### Share of Si replaced by Sn and the lattice parameter b of Si3Ge3N8 (Pm)

We seek the share of Si replaced by Sn at which Si3Ge3N8 (Pm) has a lattice parameter b of 3.196 Å, within 0.020 Å. The answer comes from PBEsol+D3 calculations in SIESTA. The calculations can be done at 0, 33.3, 66.7 and 100 % only.

A first run at 33.3 % gives 3.078 Å. This value is too low. With only one run, the direction is open. A second run at 66.7 % gives 3.160 Å. This moved toward the target, but not far enough. We go further, to 100 %. The result is 3.252 Å. The search stops here with no match. The results for 66.7 % and 100 % enclose the target of 3.196 Å, but neither is close enough. Of the two, 66.7 % is closer, with 3.160 Å. A linear estimate puts the target at about 80 %.